### Matching a target density in LiInCuS3 (Imm2) by varying the pressure

For LiInCuS3 (Imm2), the aim is a density of 4.25 g/cm³ within 0.02 g/cm³. The pressure is varied, and each setting is calculated with PBE in GPAW. The available settings for this search are 0, 1.5, 3, 4.5 and 6 GPa, so the answer has to be taken from these alone.

The initial setting is 1.5 GPa, and it gives 4.16 g/cm³.

Because pressure raises the density, a result that is too low tells us which side of the range to try next. We therefore choose 3 GPa and obtain 4.26 g/cm³.

This is within the tolerance, and the search ends with two runs in total.

If the runs are interpolated, 4.25 g/cm³ itself corresponds to roughly 2.85 GPa.